To locate the pressure at which AlGa7N8 (Cm) attains a lattice parameter c of 5.484 Å within 0.003 Å, we performed r2SCAN calculations in VASP 6.6.1 at several settings. The setup permits computations at 0, 2, 4, 6 and 8 GPa, and no further settings are included in the series.

At 4 GPa, the starting point of the search, the result is 5.468 Å. As the current result is too low and pressure usually shortens the lattice parameters, the search continues on the side this indicates, with 2 GPa. That run gives 5.486 Å. The target of 5.484 Å is thus met within the tolerance, which concludes the search. Interpolation between the results places the exact value of 5.484 Å at about 2.22 GPa.